Calculations at the PBEsol level in GPAW were used to locate the share of Se replaced by S at which MnIn2AgSe4 (I-42m) attains a maximum atomic spin moment of 3.82 μB, to within 0.01 μB. Runs can be carried out only at 0, 25, 50, 75 and 100 %, with no intermediate settings.

The search starts at 50 % with a result of 3.79 μB. Being too low, this value called for a second run to establish the direction, and at 75 % we find 3.75 μB. A straight line through the last two runs reaches the target at about 31 %. The nearest available setting is 25 %, which gives 3.80 μB. According to a linear estimate from the last two runs, the target is reached at about 5 %. At 0 %, the closest available setting, we find 3.82 μB. The value is within the tolerance, which ends the search.